The question is which of 13 crystals of space group R3m has a volume per atom of 10.73 Å³, within 0.60 Å³. To answer it, the volume per atom is calculated with PBEsol in VASP, one candidate after the other. The table below lists the mean atomic mass of each candidate, which is already known.

```
candidate,mean atomic mass (u)
Re3WTe4S4,115
VCdSb2,102
Ga2SbP,73
AlBP2,25
ZnCd3Se2S2,78
Hf4NiPt3Ge4,137
TiSi3C4,23
SrAg4BiP,108
In2CS,68
Mg2Sn3O5,48
B2AsP,32
ScGaCuO4,35
AgPO3,37
```

Among crystals of space group R3m, a higher mean atomic mass mostly goes with a larger volume per atom, according to earlier results. The search uses this to choose the next candidate.

The search begins with Hf4NiPt3Ge4. Its volume per atom is 18.25 Å³. This is too high, so a crystal with a lower mean atomic mass is tried next: Ga2SbP, whose mean atomic mass is 73 u. It gives 24.18 Å³. The rule of thumb did not hold for Ga2SbP, whose result lies further from the target. The mean atomic mass alone does not decide the outcome, and the search continues. Since the value is too high, we turn to AlBP2, with a lower mean atomic mass of 25 u. The result is 15.84 Å³. Since the value is too high, we turn to TiSi3C4, with a lower mean atomic mass of 23 u. The result is 10.96 Å³. That matches the target of 10.73 Å³, so this is the crystal that was sought.